**Adjusting strain along [1-100] under uniaxial stress to obtain a given volume per atom for MgAl (R-3m)**

Aim: the strain along [1-100] under uniaxial stress that brings the volume per atom of MgAl (R-3m) to 19.654 Å³, within 0.010 Å³. Method: MEAM in LAMMPS. I can run the calculations only at the following settings: -3, -2, -1 and 0 %.

Run 1 is at 0 %. It gives 19.884 Å³.
The last run left the value too high. Given that stretching a crystal usually gives it more volume, the next setting should be -2 %. With it I get 19.724 Å³.
I estimate the target at about -2.9 % with a straight line through the previous two runs. Running at -3 %, the nearest setting, I obtain 19.648 Å³.
This is within the tolerance, so I stop here.

All runs described so far are summarized below in the order in which I carried them out.

```
strain (%)  volume per atom (Å³)
0                         19.884
-2                        19.724
-3                        19.648
```